To find which of 9 films with (110) faces has an ionisation energy of 5.249 eV within 0.080 eV, I calculated the candidates one by one with PBE in Quantum ESPRESSO 7.5.

Each candidate's mean nearest-neighbour distance was already available from earlier calculations. I list them here.

```
candidate	crystal structure	film	mean nearest-neighbour distance (Å)
Pb6SeS5(110)	P2/m	3.7 Å	2.653
AgPS3(110)	C2/m	11.3 Å	2.142
CuInS2(110)	I-42d	5.9 Å	2.303
ZrHfO4(110)	I4_1/a	5.4 Å	2.066
SiO2(110)	rutile	9.0 Å	1.746
GaN(110)	zinc blende	9.7 Å	1.925
InN(110)	zinc blende	3.6 Å	2.073
In2BiAs(110)	–	10 Å, As at the surface	2.777
CaSO4(110)	F-43m	9.1 Å	1.591
```

Among films with (110) faces, a larger mean nearest-neighbour distance has mostly gone with a lower ionisation energy in earlier results, and I chose candidates accordingly. The ionisation energy of AgPS3(110), the first candidate, is 5.761 eV. To bring the result down, I turned to CuInS2(110), which has a larger mean nearest-neighbour distance of 2.303 Å. Its result is 5.212 eV. That is within the tolerance of the target, and I stopped the search at this crystal.